For ZnSiN2 (R3m), the aim is to find the thickness of a film with (11-20) faces at which the surface energy comes to 1.277 J/m² within 0.005 J/m². Calculations with PBEsol, carried out in Quantum ESPRESSO 7.5, settle the matter. The search is confined to the settings 4.6, 6.1, 7.6 and 9.2 Å, since these are the only ones at which a run can be made.

We begin at 9.2 Å, where the calculation gives 1.191 J/m². The search began at an end of the available settings, where the result proved too low. With every remaining option on the opposite side, the natural next step was 6.1 Å, and it produced 1.274 J/m². The result falls within the tolerance of the target, and the search is complete after two runs.